This section identifies which of 12 point defects in crystals that contain gallium reaches a maximum gap near the Fermi level of 1.84 eV to within 0.07 eV. Each candidate is calculated in turn with PBE in VASP. Values of distance to the site's neighbours for all candidates, known from earlier calculations, are collected in the table below.

```
candidate   crystal structure                      defect  mean distance to neighbours (Å)
AlGaIn2O6                  R3  Mg-doped, cell of 40 atoms                             2.11
AlGaCdS4                   P2  Hg-doped, cell of 28 atoms                             2.59
AlGa2P3                  P3m1  Sn-doped, cell of 24 atoms                             2.54
AlGaO3                     Cm                     5.56% N                             1.93
Ga2BP3                     Pm  Ge-doped, cell of 24 atoms                             2.33
YAl4GaN6                   Cm  Ge-doped, cell of 24 atoms                             2.08
Al3Ga3AsP5                 P1  Pb-doped, cell of 36 atoms                             2.70
Al5GaN6                  P31m   C-doped, cell of 36 atoms                             1.97
AlGa3As3P                Amm2                    8.33% Cd                             2.61
AlGa4As4P                 R3m  Sb-doped, cell of 30 atoms                             2.62
GaAlSb2                 P-4m2  Sn-doped, cell of 32 atoms                             2.66
GaIn3O6                    R3  Si-doped, cell of 40 atoms                             1.87
```

Earlier results for point defects in crystals that contain gallium show that those with a larger distance to the site's neighbours mostly have a smaller maximum gap near the Fermi level. This guides the choice of candidates.

For C-doped Al5GaN6, the first candidate, the maximum gap near the Fermi level comes out as 2.87 eV. The value is too high. We therefore turn to Sn-doped AlGa2P3, whose distance to the site's neighbours is larger at 2.54 Å, and obtain 1.27 eV. A straight line through the last two results puts the target at a distance to the site's neighbours of about 2.34 Å. Of the remaining candidates, Ge-doped Ga2BP3 comes nearest (2.33 Å), and it gives 0.77 eV. The value for Ge-doped Ga2BP3 lies further from the target than expected from the distance to the site's neighbours. This shows that the distance to the site's neighbours is not all that counts. The search proceeds. To raise the result, we select Ge-doped YAl4GaN6, with a smaller distance to the site's neighbours of 2.08 Å. Its value is 1.94 eV. From the last two results, a linear estimate suggests a distance to the site's neighbours of about 2.10 Å. Among the remaining crystals, Mg-doped AlGaIn2O6 (2.11 Å) is closest, and its value is 1.91 eV. This crystal is therefore the one sought, found after five runs.